Search over 11 crystals of the ReO3 type for a mean nearest-neighbour distance of 1.80 Å within 0.03 Å. Method: PBEsol in VASP, one candidate per run.

The mean atomic mass, already known, is listed for each candidate:

<table>
<tr><th>candidate</th><th>mean atomic mass (u)</th></tr>
<tr><td>GaF3</td><td>31.7</td></tr>
<tr><td>TcO3</td><td>36.2</td></tr>
<tr><td>YBr3</td><td>82.2</td></tr>
<tr><td>Cu3N</td><td>51.2</td></tr>
<tr><td>AlF3</td><td>21.0</td></tr>
<tr><td>BiCl3</td><td>78.8</td></tr>
<tr><td>BiH3</td><td>53.0</td></tr>
<tr><td>FeCl3</td><td>40.5</td></tr>
<tr><td>CoCl3</td><td>41.3</td></tr>
<tr><td>MoS3</td><td>48.0</td></tr>
<tr><td>WSe3</td><td>105.2</td></tr>
</table>

In earlier results for crystals of the ReO3 type, mean atomic masses and mean nearest-neighbour distances mostly rise together, a higher mean atomic mass going with a larger mean nearest-neighbour distance. This guides the choice. For BiH3, tried first, the mean nearest-neighbour distance comes out at 2.08 Å. The result is too high. GaF3, with the lower mean atomic mass of 31.7 u, follows and gives 1.89 Å. By a straight line through the last two results, the target lies at a mean atomic mass of about 21.6 u, so AlF3 (21.0 u) is next: 1.80 Å. So this crystal is the one sought.